## The biaxial strain in the (100) plane at which Na4B2O5 (C2/c) reaches a target band gap

The band gap of Na4B2O5 (C2/c) is calculated at several values of biaxial strain in the (100) plane with LDA in CP2K 2026.2, until it reaches 3.273 eV to within 0.010 eV. Before these calculations, the structures had been relaxed using PBE. Results can only be obtained for -1, 0, +1 and +2 %.

The initial calculation, at 0 %, returns 3.430 eV. As the result is too high and the direction is not yet known, a further run is made at -1 %. This gives 3.513 eV. A straight line through the last two runs reaches the target at about +1.9 %. The nearest available setting is +2 %, which gives 3.269 eV. This lies within the tolerance, so the search ends here.